Goal: the biaxial strain in the (001) plane at which ScNbSi2 (Pmc2_1) has a volume per atom of 16.27 Å³, within 0.01 Å³. Calculations with PET-OMat-S in UPET 0.3.1. The settings are limited to -1.5, -1, -0.5 and 0 %.

First run at -0.5 %: 16.36 Å³. Because stretching a crystal usually gives it more volume and the current value is too high, -1.5 % is tried next. It gives 16.17 Å³. The last two points, joined by a straight line, give about -0.97 %. Closest available is -1 %, giving 16.27 Å³. That meets the target of 16.27 Å³ within tolerance after three runs. Search complete.

Each run made so far appears below, in the order it was made.

```
strain (%)  volume per atom (Å³)
-0.5                       16.36
-1.5                       16.17
-1                         16.27
```